Which of 12 sheets that contain oxygen has an ionisation energy of 1.569 eV, within 0.200 eV? We calculate the ionisation energy one candidate at a time with r2SCAN+rVV10 in VASP.

The table below lists the band gap for every candidate, taken from earlier calculations.

```
candidate          form  band gap (eV)
K2O        single layer          0.652
CoMoTeO6   single layer          1.679
PdN2O6         2 layers          1.866
B2O3           2 layers          5.805
CdH2O2         4 layers          2.338
Tl2O           2 layers          1.057
CrH2O2         2 layers          1.022
MoO3           3 layers          2.273
NiH2O2         2 layers          1.913
TiGeO3     single layer          1.920
HfSnO3     single layer          3.947
GeO            2 layers          1.778
```

We are guided by a trend from earlier results for sheets that contain oxygen: a larger band gap mostly comes with a higher ionisation energy.

The first result, for TiGeO3, is 6.040 eV.

The value is above the target. The next candidate should have a smaller band gap. K2O has 0.652 eV, and it gives 1.704 eV.

This crystal is the one we were looking for, and the search ends here after two runs.